## The biaxial strain in the (100) plane at which MgZnO2 (P-4m2) reaches the target Young's modulus

At which biaxial strain in the (100) plane does the Young's modulus of MgZnO2 (P-4m2) reach 115.57 GPa, within 0.40 GPa? Calculations with PBEsol in Quantum ESPRESSO 7.5 are used to find out. Runs can be performed at -2, -1, 0, +1 and +2 % and at no other settings.

The search begins at 0 %, which gives 114.02 GPa.
The value is below the target, but the direction of change is not yet known. At −2 %, a second run gives 108.37 GPa.
By a linear estimate from the two most recent runs, the target lies at about +0.5 %. At +1 %, the nearest available setting, the result is 115.50 GPa.
The search ends here, after three runs. The result is within the tolerance.